This section determines, by GLLB-SC calculations in GPAW, the biaxial strain in the (001) plane that brings the band gap of Hf3PbO8 (Immm) to 4.046 eV within 0.030 eV. The geometries were taken from a prior relaxation with r2SCAN. Only the settings -3, -2, -1 and 0 % can be computed.

The first run, at 0 %, gives 3.383 eV. With -1 %, the next run gives 3.607 eV. This setting was chosen because the first run, made at the outermost available setting, gave a value below the target, which leaves settings on one side only.

From the last two runs a linear estimate gives about -3.0 %, so the next run is at -3 %, the nearest setting to it. It returns 4.064 eV. The tolerance is met, and no further runs are needed. The search took three runs.